Suppose we want the maximum zone-centre phonon frequency without LO shift of Sb2Te3 (R-3m) to be 167.2 cm⁻¹, within 1.0 cm⁻¹. At which biaxial strain in the (0001) plane does this happen? We find out through calculations with LDA, run in CP2K 2026.2. Only -3, -1.5, 0, +1.5 and +3 % are available as settings for the runs, and any answer must be chosen from among them.

A first run at -3 % gives us 175.9 cm⁻¹. Since the first run sat at the edge of the available settings and its value was too high, all remaining candidates lie on one side. Of these, 0 % comes next, and it gives 166.7 cm⁻¹. This is close enough to 167.2 cm⁻¹ to count as a match, so no further runs are needed. In total we made two runs.